## Which of the crystals of four elements has the wanted transverse speed of sound

Goal: find among 14 crystals of four elements one with a transverse speed of sound of 2.99 km/s within 0.10 km/s. Candidates are calculated one after another using LDA in the unnamed plane-wave code.

Table of volumes per atom, one per candidate, from earlier calculations:

| candidate | volume per atom (Å³) |
|---|---|
| GeSnSeS3 (C2/m) | 21.322 |
| Zn6TeSe3S2 (P3m1) | 21.404 |
| Li3PSe3S (Cm) | 20.566 |
| ZnCd2Te2Se (Imm2) | 28.833 |
| InNiCuPd (Pmmm) | 13.439 |
| CaBiAsO6 (P312) | 12.622 |
| Cs2RbTaO8 (I-42m) | 16.648 |
| YSc2In2N5 (Imm2) | 12.064 |
| Na2TaNbO6 (P4/mmm) | 11.998 |
| HfTi2Pb3O9 (Cm) | 12.575 |
| MnInNiRh (Pmmm) | 13.724 |
| PdPt3Te5Se3 (R3) | 21.620 |
| YScAl2O6 (R3) | 10.232 |
| LaNbSi2O8 (I-4m2) | 11.502 |

Known trend for crystals of four elements: as volume per atom rises, transverse speed of sound mostly falls. The choice of candidates follows this. The first candidate is Li3PSe3S. Its transverse speed of sound comes out as 1.77 km/s. Too low. So the next pick has a smaller volume per atom. MnInNiRh, with 13.724 Å³, gives 2.70 km/s. The two latest results on a straight line point to a volume per atom near 11.590 Å³. Of the remaining crystals, LaNbSi2O8 is closest, with 11.502 Å³. It gives 3.77 km/s. Drawing a straight line through the last two results gives a volume per atom of about 13.122 Å³. InNiCuPd, at 13.439 Å³, is the nearest candidate left. Its result is 2.57 km/s. A straight line through the last two results puts the target at a volume per atom of about 12.761 Å³. CaBiAsO6 comes nearest among those left, at 12.622 Å³. It gives 2.97 km/s. The target was 2.99 km/s. This crystal meets it. No further candidates are needed.